## Setting the minimum optical phonon frequency of Y2C3N6 (C2/m) through the biaxial strain in the (001) plane

We determine the biaxial strain in the (001) plane for which the minimum optical phonon frequency of Y2C3N6 (C2/m) comes to 115.2 cm⁻¹, within 0.8 cm⁻¹, by a sequence of calculations with HISS in the unnamed code. At settings other than -4.5, -3, -1.5 and 0 %, no runs could be done.

A first run is made at 0 %. It gives 113.3 cm⁻¹. Since the search began at an end of the range and the result there is too low, only one side of the range is left to examine. The calculation at -3 % gives 120.8 cm⁻¹. As the target is enclosed by the runs at -3 % and 0 %, the next setting is -1.5 %, between them. It gives 117.3 cm⁻¹. The target of 115.2 cm⁻¹ falls between the results for -1.5 % and 0 %, two adjacent settings, and outside the tolerance of both. The result for 0 %, 113.3 cm⁻¹, is the closer. Connecting the two results by a straight line gives about -0.7 % as the point where the target is reached.